Choosing the strain along [0001] under uniaxial stress that gives ZnS (P6_3mc) a target band gap

Problem: at which strain along [0001] under uniaxial stress does the band gap of ZnS (P6_3mc) reach 2.00 eV, within 0.01 eV? We answer this with PBEsol calculations in VASP. Calculations are available only at the following settings: -1, 0, +1 and +2 %.

To start, we try 0 %, which gives 2.12 eV. Because the result is too high and one run gives no direction, we add a run at -1 %, which yields 2.15 eV. Reversing direction to +2 % gives 2.00 eV. Since this result is within the tolerance of the target, no further run is needed.